Setting pressure to reach a chosen volume per atom in Ni2HN (P-4m2)

For Ni2HN (P-4m2), the question is which pressure yields a volume per atom of 8.20 Å³, within 0.03 Å³. The answer is sought through PET-MAD-S 1.6 calculations performed with UPET 0.3.1. The admissible settings are limited to 0, 4, 8 and 16 GPa.

The search begins at 0 GPa, which gives 8.42 Å³.

At this stage the result is too high. It is known that pressure lowers the volume per atom. The search therefore moves to 4 GPa, where the value is 8.22 Å³. This lies within the tolerance, and the search ends here.